## Setting the transverse strain of CeO2 (fluorite) by adjusting the strain along [111] under uniaxial stress

At which strain along [111] under uniaxial stress does CeO2 (fluorite) attain a transverse strain of -0.723 % within 0.080 %? I address this question with LAK in VASP. Only the settings -2, -1, +1 and +2 % could be computed, so the answer has to be chosen from among them.

The initial run at +1 % gives a value of -0.366 %. At this point my result was too high. It is known that a crystal that is stretched in one direction usually shrinks across it, so the next setting I chose was +2 %, and it yielded -0.719 %. This is close enough to -0.723 % to meet the tolerance, and I stopped there.